Which of 12 films with (11-20) faces has an electron affinity of 3.85 eV, within 0.05 eV? The electron affinity is calculated for one candidate at a time, with LAK in VASP. Structure relaxation was done earlier, with PBEsol.

For each candidate, the band gap was calculated earlier. These values appear below.

```
candidate          crystal structure                    film  band gap (eV)
Al2SbP(11-20)                   P3m1                   8.2 Å           1.66
InAlN2(11-20)                    R3m                   8.3 Å           1.29
Al3Sb2As(11-20)                 P3m1                  10.6 Å           0.97
B2PN(11-20)                      R3m                   8.7 Å           0.70
MgZnNF(11-20)                  P-6m2                   7.0 Å           1.70
MgO(11-20)                  P6_3/mmc                   5.2 Å           3.46
Mg2TeS(11-20)                      –   9 Å, S at the surface           3.55
MgZnCd3Te5(11-20)                R3m                   9.0 Å           2.23
Al5Sb3P2(11-20)                    –  11 Å, P at the surface           1.80
LiAg2BrCl2(11-20)               P3m1                   5.8 Å           2.64
Cd5Te2SeS2(11-20)                R3m                   8.7 Å           1.94
Cd2SeS(11-20)                   P3m1                   8.4 Å           2.38
```

In films with (11-20) faces, the band gap and the electron affinity mostly move in opposite directions, as earlier results show. Those with a larger band gap thus tend to have a smaller electron affinity. This guided the search.

The search begins with MgO(11-20), which gives 2.24 eV.

This lies below the target. A smaller band gap is needed. Al3Sb2As(11-20) has 0.97 eV and gives 4.17 eV.

By a linear estimate, the target lies at a band gap of about 1.38 eV. The nearest candidate left is InAlN2(11-20) (1.29 eV). It gives 4.05 eV.

A straight line through the two latest results points to a band gap near 1.82 eV. Al5Sb3P2(11-20) has a band gap of 1.80 eV, the closest among those left. The result is 3.81 eV.

This crystal is the one sought. The search needed four runs in total.